Which of the crystals that contain oxygen reaches the wanted Debye temperature?

Which of 13 crystals that contain oxygen has a Debye temperature of 575.2 K, within 10.0 K? We calculate the Debye temperature one candidate at a time with MACE-MPA-0 in MACE.

Earlier calculations give the mean nearest-neighbour distance for each candidate, as the table lists.

| candidate | structure | mean nearest-neighbour distance (Å) |
|---|---|---|
| TiNbO4 | P2_1/c | 2.0131 |
| LaNbSi2O8 | I-4m2 | 1.7607 |
| Sc3PO7 | R3m | 1.8050 |
| SiGeSn2O8 | Cmm2 | 1.8874 |
| Sr2NbRuO6 | C2/m | 2.1284 |
| LuYAl2O6 | Pm | 1.9393 |
| GaBO3 | R-3c | 1.5144 |
| LaYSi2O7 | C2 | 1.7686 |
| YAsO3 | R3m | 1.9037 |
| Mg2In2O5 | P6_3/mmc | 2.0457 |
| Sc3AlGa4O12 | P1 | 1.8938 |
| ZrSiO4 | I-4m2 | 1.8463 |
| Na2TeO3 | P-3 | 2.0823 |

Earlier results for crystals that contain oxygen show that those with a larger mean nearest-neighbour distance mostly have a lower Debye temperature, and this guides the choice.

1. We start with Mg2In2O5, which gives 410.4 K.
2. Too low. We therefore turn to ZrSiO4, whose mean nearest-neighbour distance is smaller at 1.8463 Å, and obtain 569.4 K.

This crystal meets the criterion, and the search closes.